Calculations with r2SCAN in VASP are used to find the biaxial strain in the (001) plane at which the density of states near the Fermi level of HfTiW2O8 (P2/m) equals 0.509 states/eV per atom within 0.005 states/eV per atom. Only the settings -2.4, -1.2, 0, +1.2 and +2.4 % are available for calculation, and no values in between can be run.

Starting at 0 %, the result is 0.520 states/eV per atom.

Since the result is too high and a single run says nothing about direction, +1.2 % is tried next. The result is 0.544 states/eV per atom.

The step took the result further from the target, so the search turns to -1.2 %. It gives 0.496 states/eV per atom.

The search ends without a match. The target of 0.509 states/eV per atom lies between the results for -1.2 % and 0 %, which are adjacent settings, yet both miss the tolerance. Of the two, 0 % comes closest with 0.520 states/eV per atom. Linear interpolation puts the target near -0.5 %.